The quasiparticle mass enhancement of 11 crystals that contain strontium is calculated one candidate at a time, with PBEsol+DMFT in w2dynamics, until one reaches 1.219 within 0.060. Structures were relaxed beforehand with r2SCAN. DMFT describes the paramagnet at 600 K. The maximum lasting d-shell moment of each candidate, known from earlier calculations, is listed below.

| candidate | structure | max. lasting moment of a d shell (μB) |
|---|---|---|
| Sr2NiCuAs2 | P-6m2 | 0.209 |
| Sr4WMoO8 | Cmmm | 1.746 |
| SrTiNiAs2 | I-4m2 | 0.090 |
| SrRuO3 | cubic perovskite | 1.067 |
| Sr2ZrNbO6 | I4/m | 0.343 |
| Sr2CuS2O | Immm | 0.014 |
| BaSrCuO3 | Pmmn | 0.286 |
| SrPd2Ge2 | I4/mmm | 0.000 |
| SrTaNiAs2 | I-4m2 | 0.082 |
| SrCaCo8Sn4 | I422 | 0.693 |
| SrRuO3 | I4/mcm | 1.199 |

Within crystals that contain strontium, earlier results show maximum lasting d-shell moment and quasiparticle mass enhancement mostly rising together, a larger maximum lasting d-shell moment with a larger quasiparticle mass enhancement. This guides the search.

SrTaNiAs2 is calculated first and gives 1.106.

The value falls short of the target, so the next candidate has a larger maximum lasting d-shell moment. Sr2NiCuAs2, at 0.209 μB, gives 1.546.

Drawing a straight line through the two most recent results points to a maximum lasting d-shell moment of roughly 0.115 μB. Among the candidates left, SrTiNiAs2 lies closest, at 0.090 μB, and its calculation returned 1.319.

The search ended without a match. From the results and the search rule, the wanted crystal should have a maximum lasting d-shell moment between 0.082 μB and 0.090 μB, but no untried candidate falls in that range. The closest result was that of SrTiNiAs2, at 1.319.